# Search among crystals that contain antimony for a set density

Target: a density of 3.89 g/cm³, within 0.20 g/cm³, for one of 14 crystals that contain antimony. Calculations are done one at a time with PBE in CP2K.

Listed below is the mean atomic mass of every candidate, known in advance.

```
candidate      structure  mean atomic mass (u)
TaNbSb2             Imm2                129.34
AlGa5SbP5             Cm                 54.35
GeSnSb2Te3Se2         Cm                108.40
Sb5As3               R3m                104.20
CaMg2Sb2           P-3m1                 66.44
AlIn2Sb2As            Cm                 95.84
Ga4SbAs3           P-43m                 78.18
AlGa5Sb5P             Cm                 84.61
B2SbN               P3m1                 39.35
PtSb           NiAs type                158.42
VGaSb4Se10            Cm                 87.34
Zn3WPb3Sb2O14       P321                 63.87
NaMgSb            P4/nmm                 56.35
GaIn5SbAs5          P3m1                 95.02
```

For crystals that contain antimony, earlier results link a higher mean atomic mass with a higher density in most cases. Candidates are picked with this in mind.

First candidate: Ga4SbAs3, with a density of 5.07 g/cm³.

To bring the value down, CaMg2Sb2 is chosen (mean atomic mass 66.44 u, lower). Result: 3.76 g/cm³.

Match found. The search ends with this crystal.